**Mean nearest-neighbour distance of Ti2SiGeO8 (Immm) as a function of biaxial strain in the (001) plane**

The aim here is to find the biaxial strain in the (001) plane at which Ti2SiGeO8 (Immm) has a mean nearest-neighbour distance of 1.8612 Å, within 0.0010 Å. The mean nearest-neighbour distance was calculated with PBEsol in VASP. Runs could be performed only at 0, +0.5, +1 and +1.5 %.

Starting at 0 %, we obtain 1.8467 Å. At this point the value is too low. It is known that stretching a crystal usually moves its atoms apart. Following this, we chose +1 %, which gives 1.8610 Å. This is within the tolerance of the target, and the search ends here.